# Control of the volume per atom of Sc3Se3N (P-62m) by strain along [11-20] under uniaxial stress

The question was at which strain along [11-20] under uniaxial stress the volume per atom of Sc3Se3N (P-62m) comes to 19.347 Å³, within 0.020 Å³. We answered it with PBEsol calculations in VASP 6.6.1. The calculations are limited to -1.5, 0, +1.5 and +3 %.

We started at 0 % and obtained 19.485 Å³. So far the result is too high. It is known that stretching a crystal usually gives it more volume. The search therefore moves to −1.5 %. There the value is 19.343 Å³. This meets the tolerance. In total, the search required two runs.